The question was which of 16 crystals that contain rhenium came to a formation energy of -0.4324 eV/atom, within 0.0400 eV/atom. Candidates were calculated one after the other with PBE+D3(BJ) in GPAW 26.7.0.

Known beforehand, the mean atomic mass of each candidate is listed below.

| candidate | mean atomic mass (u) |
|---|---|
| TaRe3Te2S6 (P-6m2) | 98.9 |
| Re2TeSe3 (Pmn2_1) | 122.8 |
| TaReW2Se8 (Pmm2) | 113.9 |
| TiReSe2S2 (Pm) | 76.0 |
| ReWSn2S8 (P3m1) | 72.0 |
| Hf2ReWSe8 (Pmm2) | 113.2 |
| Ti2NbReS8 (P3m1) | 52.6 |
| NbReWS6 (Cm) | 72.8 |
| TiReSe3S (P3m1) | 83.8 |
| ReTeSe (P-6m2) | 130.9 |
| TaReSe4 (P-6m2) | 113.8 |
| Re3Se4Cl (P-1) | 113.7 |
| ReMo3TeS7 (Cm) | 68.8 |
| ReW2MoS8 (P-6m2) | 75.5 |
| ReMo3S8 (Cm) | 60.9 |
| V3ReSe4S4 (P-6m2) | 65.3 |

The next candidate was chosen using earlier results for crystals that contain rhenium, in which a higher mean atomic mass mostly came with a higher formation energy.

First candidate: Ti2NbReS8. Its formation energy came out as -1.0469 eV/atom. The last result was below the target. Next was Hf2ReWSe8, chosen for its higher mean atomic mass of 113.2 u, and it gave -0.7499 eV/atom. To bring the value up toward the target, a higher mean atomic mass was tried: ReTeSe, at 130.9 u, which gave 0.0649 eV/atom. The last two results, joined by a straight line, placed the target near a mean atomic mass of 120.1 u. The nearest candidate left, Re2TeSe3 at 122.8 u, was run next and gave -0.0191 eV/atom. Result too high. Moved to a lower mean atomic mass with Re3Se4Cl (113.7 u): -0.4609 eV/atom. Its result lay within the tolerance, so this was the crystal looked for. The search ended after five runs.